The task is to find which of 11 films that contain aluminium has a band gap of 4.3 eV, within 0.1 eV. We calculate the band gap for one candidate at a time with PBE in GPAW 26.7.0.

Earlier calculations give the mean nearest-neighbour distance for each of the candidates, as listed below.

```
candidate         crystal structure    film  mean nearest-neighbour distance (Å)
AlInS3(11-20)                   R3c   6.4 Å                                2.348
AlCuS2(110)                   I-42d   7.5 Å                                2.240
AlGa(10-10)                    R-3m   6.7 Å                                2.840
Ga3AlAs4(010)                    Cm   8.2 Å                                2.474
TiAl6Mo(010)                   C2/m   3.8 Å                                2.622
CaAl2GaAs(11-20)               P3m1   6.3 Å                                2.683
ZrAl(11-20)                 WC type   7.7 Å                                2.856
Al2O3(100)                     C2/m  17.4 Å                                1.808
AlN(001)                  rock salt  10.1 Å                                2.028
Al3Cu2(10-10)                 P-3m1  14.4 Å                                2.481
Al2SbAs(11-20)                  R3m  10.6 Å                                2.522
```

Within films that contain aluminium, earlier results link the two properties. Crystals with a larger mean nearest-neighbour distance mostly have a smaller band gap, and we pick the next candidate with this in mind. For AlInS3(11-20), the first crystal we try, the result is 1.2 eV. Too low. We pick Al2O3(100), whose mean nearest-neighbour distance is smaller at 1.808 Å, and obtain 4.3 eV. This crystal meets the target of 4.3 eV within the tolerance, so we stop after two runs.